The aim is to find the strain along [001] under uniaxial stress at which the volume per atom of Si2Ge3Sn (I-4m2) equals 24.606 Å³ to within 0.007 Å³. I use GFN1-xTB calculations carried out with tblite 0.8.0. I could only run calculations at -1, -0.5, 0, +0.5 and +1 %, so the answer is restricted to these settings.

A first calculation at 0 % results in 24.535 Å³. At this point my result was too low. It is known that stretching a crystal usually gives it more volume, so the next setting I chose was +0.5 %, and it yielded 24.573 Å³. The last two runs, joined by a straight line, put the target at roughly +0.93 %. At +1 %, the nearest available setting, I find 24.609 Å³. The result agrees with 24.606 Å³ within the tolerance, which concluded the search. In total I made three runs.